I searched 12 crystals of three elements for an elastic constant C13 of 37 GPa within 2 GPa. The elastic constant C13 of each candidate was computed individually with PBE in SIESTA.

For each candidate, the volume per atom was already available from earlier calculations. These values are as follows.

```
candidate  structure  volume per atom (Å³)
CdHgS2           R3m                  26.9
Na4PtO4         I4/m                  13.9
Li2SnN2        P-3m1                  10.6
CsLiS       P6_3/mmc                  28.5
La2Ir2I     P6_3/mmc                  29.3
Al2GaAs3       I-4m2                  24.1
CuBiO3          R-3c                  14.1
MgSnN2          P3m1                  14.9
ZnSiN2          P3m1                  10.8
Li3AuBr4      I4/mmm                  22.9
AlInP2           R3m                  23.9
GaAlAs2         P3m1                  24.1
```

For crystals of three elements, earlier results indicate that the elastic constant C13 is mostly lower where the volume per atom is larger. I chose the candidates accordingly.

A first calculation for CuBiO3 gave 68 GPa. The value was too high. Al2GaAs3 has a larger volume per atom (24.1 Å³) and gave 46 GPa. From the last two results, a linear estimate pointed to a volume per atom of about 28.2 Å³. Among the remaining candidates, CsLiS was closest, with 28.5 Å³, and its result was 12 GPa. This is too low, so I turned to a crystal with a smaller volume per atom: CdHgS2, whose volume per atom is 26.9 Å³. It gave 36 GPa. That places the crystal within the tolerance, and the search among the candidates ended there.